We looked for the share of I replaced by Br that brings the formation energy of BiSbI6 (single layer) to -0.56 eV/atom, with a tolerance of 0.01 eV/atom, using PBE in VASP. The runs were limited to 0, 16.7, 66.7, 83.3 and 100 %, so no other settings were available to us.

We started at 66.7 % and got -0.72 eV/atom. That falls short of the target. To find out which direction helps, we made a second run at 16.7 % and got -0.60 eV/atom.

The linear estimate from the last two runs is about 0 %. We used 0 %, the nearest available setting, which gives -0.56 eV/atom. This is close enough to -0.56 eV/atom, and we are done after three runs.

Here are all of the runs from this section, listed in the order they were carried out.

| share replaced (%) | formation energy (eV/atom) |
|---|---|
| 66.7 | -0.72 |
| 16.7 | -0.60 |
| 0 | -0.56 |